The goal is a surface energy of 0.9 J/m², within 0.1 J/m². We test 9 films with (10-10) faces one by one, using PET-OMAD-S in UPET 0.3.1.

The mean nearest-neighbour distance of the candidates, from earlier calculations, is listed below.

| candidate | crystal structure | film | mean nearest-neighbour distance (Å) |
|---|---|---|---|
| PdPtSi(10-10) | P-62m | 22.2 Å | 2.425 |
| CdSe(10-10) | wurtzite | 11.2 Å | 2.586 |
| InCuO2(10-10) | R-3m | 5.8 Å | 1.857 |
| LiAuSn2(10-10) | P-3m1 | 3.7 Å | 2.690 |
| K(10-10) | P6_3/mmc | 8.2 Å | 4.600 |
| HfN(10-10) | NiAs type | 10.9 Å | 2.204 |
| W2Mo(10-10) | CdI2 type | 7.7 Å | 2.579 |
| Li3YBi2(10-10) | P-3m1 | 4.0 Å | 2.880 |
| Hf2TiN3(10-10) | P-3m1 | 10.8 Å | 2.099 |

For films with (10-10) faces, mean nearest-neighbour distance and surface energy mostly move in opposite directions in earlier results. A larger mean nearest-neighbour distance therefore suggests a lower surface energy. First, W2Mo(10-10): the surface energy is 3.7 J/m². Too high, so a crystal with a larger mean nearest-neighbour distance is tried: Li3YBi2(10-10), at 2.880 Å, which gives 0.9 J/m². It meets the target within the tolerance. The search ends after two runs.